The question here is which biaxial strain in the (001) plane sets the density of MnFe2Co2Ni7 (Pmmm) to 8.93 g/cm³, within 0.01 g/cm³, and we answer it with PET-OMat-S calculations in UPET. Only the settings -3, -2, -1 and 0 % are open to calculation.

We start at -1 % and obtain 8.75 g/cm³.

The value so far is too low. Since stretching a crystal usually lowers its density, the next run moves to -3 %, which gives 8.93 g/cm³.

The value falls within the tolerance, and the search concludes here.